At which biaxial strain in the (0001) plane does the band gap of Al2SeS (P3m1) come to 1.29 eV, within 0.01 eV? Calculations with r2SCAN+D3(BJ) in GPAW answer this. Runs are available only at the following settings: 0, +1.5, +3 and +4.5 %.

At 0 %, the starting point, the result is 1.57 eV. Since the first value, taken at one end of the available settings, was too high, the remaining candidates all lie on a single side. Next comes +3 %, and it gives 1.37 eV. A linear estimate based on the last two runs suggests +4.2 %. Since +4.5 % is the nearest setting available, that is where the next run goes. It gives 1.29 eV. The run at +4.5 %, with 1.29 eV, meets the target. The search needed three runs.